This entry determines the biaxial strain in the (001) plane at which the mean nearest-neighbour distance of Si6GeSnC4 (Cm) reaches 1.9999 Å, within 0.0005 Å, using r2SCAN calculations in the unnamed plane-wave code. Calculations are available only at the following settings: -0.5, 0, +0.5 and +1 %.

The search begins at 0 %, with a result of 2.0036 Å. Given that stretching a crystal usually moves its atoms apart, and that the present result is too high, the search continues with -0.5 %. The value there is 1.9998 Å. With that, the result lies within the tolerance, and the search stops after two runs.